We look for a density of states near the Fermi level of 0.65 states/eV per atom, within 0.02 states/eV per atom, among 9 films with (110) faces. The density of states near the Fermi level is calculated with r2SCAN+D3(BJ)-ATM in the unnamed plane-wave code, one candidate at a time.

From earlier calculations, each candidate has a known mean nearest-neighbour distance. The table collects them.

```
candidate,crystal structure,film,mean nearest-neighbour distance (Å)
Mo(110),bcc,19.9 Å,2.69
IrO2(110),Pa-3,8.6 Å,1.94
TiAl2Ag(110),P4/mmm,4.1 Å,2.71
TiWSi2Ge2(110),F222,8.2 Å,2.51
PdPt2(110),I4/mmm,5.9 Å,2.72
ZrTiC2(110),P4/mmm,20.5 Å,2.22
VO2(110),P4_2/mnm,9.6 Å,1.84
Sc5As4Se(110),I4/m,18.1 Å,2.64
HfTaNbC3(110),I4mm,9.0 Å,2.16
```

Earlier results give us a rule of thumb for films with (110) faces. When the mean nearest-neighbour distance is larger, the density of states near the Fermi level is mostly higher too. This guides which candidate we try.

Our first calculation is for ZrTiC2(110). It gives 0.12 states/eV per atom. That is too low. So next we pick a crystal with a larger mean nearest-neighbour distance: Sc5As4Se(110), at 2.64 Å. It gives 0.23 states/eV per atom. We are below the target. So we look for a larger mean nearest-neighbour distance. PdPt2(110), at 2.72 Å, gives 1.82 states/eV per atom. A linear estimate through the last two points gives a mean nearest-neighbour distance of about 2.66 Å. Among the remaining crystals, Mo(110) is nearest (2.69 Å). We get 0.65 states/eV per atom. This is the crystal we were looking for.